Calculations with LDA in VASP determine the volume per atom at which the band gap of KBr (CsCl type) comes to 3.54 eV, within 0.03 eV. The choice of setting is restricted to 28.017, 28.091, 31.435 and 33.055 Å³.

Starting at 28.017 Å³ gives 4.06 eV. The first run used an extreme setting and gave a value that is too high, which leaves settings on one side only. The next is 28.091 Å³, giving 4.04 eV. A straight line through the last two runs reaches the target at about 29.941 Å³. The nearest available setting, 31.435 Å³, gives 3.63 eV. Moving further in the same direction, a run at 33.055 Å³ gives 3.48 eV. The search ends without a match. Settings 31.435 Å³ and 33.055 Å³ are neighbours whose results bracket 3.54 eV, yet both fall outside the tolerance. Closest is 33.055 Å³, at 3.48 eV, and a straight line between the two results meets the target near 32.407 Å³.